The question is which share of S replaced by Se brings the density of GeSnS4 (I-4) to 4.2 g/cm³, within 0.1 g/cm³. Runs with PBEsol in VASP are used to find it. The search is restricted to 0, 25, 50, 75 and 100 %, since runs are possible at these settings alone.

The initial setting is 25 %. It gives 3.9 g/cm³. Since the value is too low and one run gives no direction, the next run is at 0 %. It yields 3.5 g/cm³.

The last two runs suggest, by a linear estimate, a setting of about 44 %. The closest available one is 50 %. It gives 4.2 g/cm³. This value is within the tolerance. The search ends after three runs.